The question here is what biaxial strain in the (001) plane brings the minimum direct gap of TaAlO4 (I-4m2) to 2.618 eV, within 0.008 eV. Runs with PBE in CP2K 2026.2 are used to find it. The settings covered by the runs are -3, -2, -1 and 0 %. No other settings can be checked with this data.

Starting at 0 %, the calculation gives 2.670 eV. The first run used a setting at one end of the available range, and its value came out too high. Only settings on one side of it remain, so the next run uses -1 %. It gives 2.618 eV. That lies close enough to the target of 2.618 eV, so no further runs are needed.